The task is to find the shear strain between [001] and [110] at which Al4Sb3P (P-4m2) has a mean nearest-neighbour distance of 2.5615 Å, within 0.0007 Å. Calculations with PBEsol in ABINIT provide the answer. You can run the calculation only at 0, +1.5, +3 and +4.5 %.

Run one uses +1.5 % and returns 2.5658 Å.

This lies too high. To learn which way the value moves, a second run at 0 % follows, giving 2.5703 Å.

Drawing a straight line through the last two results puts the target near +2.9 %. The run at +3 %, the nearest setting, gives 2.5613 Å.

That meets the target within the tolerance. The search ends here, after three runs.